Reaching a target band gap in GaSb (zinc blende) by adjusting the strain along [111] under uniaxial stress

This section asks what strain along [111] under uniaxial stress brings the band gap of GaSb (zinc blende) to 1.488 eV. A tolerance of 0.010 eV applies, and the calculations use PBE0 in VASP 6.6.1. Before these calculations, all structures had been relaxed with PBEsol. The accessible settings are limited to 0, +0.75, +1.5 and +2.25 %.

The first setting tried is 0 %. It gives 1.552 eV. The first run used an extreme setting, and its value was too high. Only settings on one side therefore remain. The next run uses +0.75 %. It gives 1.491 eV. This result is within the tolerance. No further run is needed.